At which biaxial strain in the (0001) plane does the density of GaInP2 (P3m1) reach 4.842 g/cm³, within 0.020 g/cm³? This question is answered by calculations with PBEsol in VASP 6.6.1. Only the settings -4.5, -3, -1.5 and 0 % can be used in the calculations.

At 0 %, the calculation yields 4.511 g/cm³. It is known that stretching a crystal usually lowers its density. With the present value too low, the search therefore continues with -1.5 %, and the result is 4.616 g/cm³. From the last two runs, a linear estimate gives about -4.7 %. The next run is made at -4.5 %, the setting closest to it, with the result 4.837 g/cm³. This meets the target: at -4.5 %, the value is 4.837 g/cm³.

The table below lists all runs described above, in the order in which they were carried out.

```
strain (%)  density (g/cm³)
0                     4.511
-1.5                  4.616
-4.5                  4.837
```